**Determination of the biaxial strain in the (001) plane that sets the volume per atom of Cu3Sn (Pmmn)**

The aim is to find the biaxial strain in the (001) plane at which Cu3Sn (Pmmn) has a volume per atom of 14.158 Å³, within 0.010 Å³. The volume per atom is calculated with r2SCAN+SOC in the unnamed code. For this search, runs are limited to -0.8, 0, +0.8 and +1.6 %.

Run 1 is made at 0 %. Result: 14.024 Å³. So far the result is too low. It is known that stretching a crystal usually gives it more volume. The next setting is therefore +1.6 %, and it yields 14.163 Å³. The result matches 14.158 Å³ within the tolerance. The search ends here. By interpolation, the value would equal 14.158 Å³ exactly at about +1.542 %.